Reaching a set mean nearest-neighbour distance in WMoSeS3 (P3m1) by adjusting the biaxial strain in the (0001) plane

This section searches for the biaxial strain in the (0001) plane at which WMoSeS3 (P3m1) has a mean nearest-neighbour distance of 2.4565 Å, within 0.0006 Å. The runs use GFN1-xTB in tblite. No values are stored for settings other than -0.5, 0, +0.5 and +1 %.

A first calculation at −0.5 % yields 2.4490 Å. It is known that stretching a crystal usually moves its atoms apart. With the current value too low, the next setting is +0.5 %, and it gives 2.4562 Å. With the target of 2.4565 Å met within the tolerance, the search ends.